# Finding the share of Sb replaced by As that gives Al2InB3Sb6 (Cm) the wanted lattice parameter c

Our question is this: which share of Sb replaced by As brings the lattice parameter c of Al2InB3Sb6 (Cm) to 6.9261 Å, to within 0.0300 Å? To find out, we run calculations with r2SCAN in the unnamed code. We can only run the calculations at the following settings: 0, 16.7, 50, 83.3 and 100 %. Values in between are not available.

The first run, at 83.3 %, gives 6.7264 Å. That is too low, and one run alone does not tell us which way to go, so we make a second run at 16.7 %. It gives 7.1234 Å. A straight line through the last two runs reaches the target at about 50 %. The nearest setting available is 50 %, and it gives 6.9348 Å. That is close enough to the target of 6.9261 Å, so the search stops here after three runs.

The table below lists every run described above, in the order in which it was made.

| share replaced (%) | c (Å) |
|---|---|
| 83.3 | 6.7264 |
| 16.7 | 7.1234 |
| 50 | 6.9348 |